**Finding the strain along [100] under uniaxial stress that gives Al2GaAs3 (Imm2) a chosen volume per atom**

We want to find the strain along [100] under uniaxial stress at which Al2GaAs3 (Imm2) has a volume per atom of 23.33 Å³, with a tolerance of 0.02 Å³. To do this, we run MACE-MPA-0 calculations in MACE at several settings. The available settings are -3.6, -2.4, -1.2 and 0 %. Any answer therefore has to be one of these values.

We begin at 0 % and obtain 23.49 Å³. The result so far is too high. Since stretching a crystal usually gives it more volume, the next setting should lie on the side that corrects this, so we ran -2.4 %, which gave 23.26 Å³. A linear estimate from the last two runs puts the target at roughly -1.7 %. The nearest setting available is -1.2 %, and the run there yields 23.37 Å³. Neither -2.4 % nor -1.2 % gives a result within the tolerance, although the target of 23.33 Å³ lies between them and they are neighbours among the available settings. We therefore take -1.2 % as the closest, with 23.37 Å³. If the result changed linearly between the two, the target would be reached at about -1.6 %.